Searching crystals that contain silicon for a target longitudinal speed of sound

Which of these 13 crystals that contain silicon has a longitudinal speed of sound of 5.362 km/s, within 0.100 km/s? The longitudinal speed of sound is calculated for one candidate at a time with PET-OMat-S in UPET 0.3.1. The mean atomic mass of each candidate is known in advance and listed here.

```
candidate,mean atomic mass (u)
HfCoPdSi2 (Cmme),80.0
IrMoSiGe (Pmm2),97.2
Si5Sn3 (Amm2),62.1
Si6GeSnC4 (Cm),34.0
Si5Sn3 (Cmm2),62.1
ZrTiNb2Si8 (C222),45.8
Co4SiGe3 (Pm),60.2
Ti3Co2Pt2Si (Pm),85.0
LaPt2Si (R-3m),139.3
WSi2 (I4/mmm),80.0
Ni2Ir2Si3Ge (Pm),82.3
Ta3Si5Ge (C2),84.0
TiVSi4 (P2_1/m),35.2
```

Among crystals that contain silicon, a higher mean atomic mass has mostly gone with a lower longitudinal speed of sound in earlier results. That guides the choice here.

First up is ZrTiNb2Si8, with a longitudinal speed of sound of 7.756 km/s. Since the result is too high, we turn to IrMoSiGe, which has a higher mean atomic mass (97.2 u). It gives 5.060 km/s. By a linear estimate, the target needs a mean atomic mass of about 91.4 u. Among the remaining crystals, Ti3Co2Pt2Si is closest at 85.0 u. Its result is 4.912 km/s. With Ti3Co2Pt2Si the result moved further from the target, so the mean atomic mass is only a rough guide. We continue. Since the result is too low, we turn to HfCoPdSi2, which has a lower mean atomic mass (80.0 u). It gives 5.388 km/s. That fits the target of 5.362 km/s. The crystal is found after four runs.